Exercise: at which biaxial strain in the (0001) plane does the density of ZrTi3MoN5 (R3m) reach 6.679 g/cm³, within 0.007 g/cm³? We answer this with calculations using PET-OMat-S in UPET. Calculations are available only at -2.4, -1.6, -0.8 and 0 %.

We start at 0 %. The result is 6.532 g/cm³. The value so far is too low. We know that stretching a crystal usually lowers its density. So the next setting is -0.8 %, on the side this points to. It gives 6.579 g/cm³. By a linear estimate, the target is reached at about -2.50 %. We take -2.4 %, the nearest setting. The run gives 6.679 g/cm³. This value is close enough to the target of 6.679 g/cm³. The search stops here.